## Tuning the mean nearest-neighbour distance of Si (diamond) by share of Si replaced by Ge

Target: a mean nearest-neighbour distance of 2.4102 Å for Si (diamond), to within 0.0040 Å. Variable: share of Si replaced by Ge. Calculations: PBEsol, the unnamed code. Calculations are available only at 0, 25, 50, 75 and 100 %.

The first run, at 0 %, gives 2.3529 Å. The value from the first run, taken at the outermost setting, was too low. This left one side of the range open, and 50 % was tried next, with the result 2.3989 Å. Right direction, insufficient step. Continuing to 75 % gives 2.4175 Å. No setting meets the tolerance. The neighbouring settings 50 % and 75 % bracket the target 2.4102 Å, but neither result is close enough. The closest is 75 %, with 2.4175 Å. Linear interpolation between the two results reaches the target at about 65 %.